The task is to identify which of 15 crystals that contain silicon has a minimum direct gap of 4.8 eV, within 0.2 eV. The minimum direct gap is calculated with GFN1-xTB in tblite, one candidate at a time.

The table below lists the mean nearest-neighbour distance of the candidates, taken from earlier calculations.

\begin{tabular}{lrr}
\hline
candidate & structure & mean nearest-neighbour distance (Å) \\
\hline
Si2GeN4 & Cc & 1.78 \\
SiC7 & P-43m & 1.64 \\
Si5SnC6 & R3 & 1.93 \\
Si4GeC5 & Imm2 & 1.94 \\
Si3Ge2 & Cm & 2.44 \\
ZrSi4C5 & I-4 & 1.96 \\
SiGe & R3m & 2.47 \\
Si3N4 & I-43d & 1.79 \\
Si5PbC6 & Cm & 1.94 \\
Si3Ge5 & P-43m & 2.47 \\
TiSi4GeN8 & F-43m & 1.91 \\
Si3PbC4 & Amm2 & 1.96 \\
SiC3 & P3m1 & 1.67 \\
TiSi5C6 & R3 & 1.93 \\
SiGe & Pmna & 2.44 \\
\hline
\end{tabular}

Earlier results for crystals that contain silicon show that those with a larger mean nearest-neighbour distance mostly have a smaller minimum direct gap. This guides the choice of candidates.

The search begins with TiSi5C6, which gives 1.1 eV.

Since the result is too low, the search moves to a smaller mean nearest-neighbour distance. The candidate SiC7, whose mean nearest-neighbour distance is 1.64 Å, gives 4.6 eV.

For SiC7 the result is 4.6 eV, sufficiently close to 4.8 eV, and the search concludes after two runs.